Which pressure brings the change in volume per atom of SiGe2C (P3m1) to a set value?

Which pressure gives SiGe2C (P3m1) a change in volume per atom of -8.5 %, to within 0.5 %? Runs with PET-OMat-S in UPET settle the question. You can run the calculation only at 4, 8, 12 and 16 GPa.

The search begins at 4 GPa, which gives -4.8 %. The first value is too high, and the setting behind it already lies at the edge of the range. The remaining candidates all lie on one side, and 12 GPa comes next. It yields -11.9 %. Drawing a straight line through the last two results puts the target near 8.2 GPa. The run at 8 GPa, the nearest setting, gives -8.7 %. The value is within the tolerance, and the search ends after three runs.

The table below lists every run described above, in the order in which they were made.

```
pressure (GPa)	change in volume (%)
4	-4.8
12	-11.9
8	-8.7
```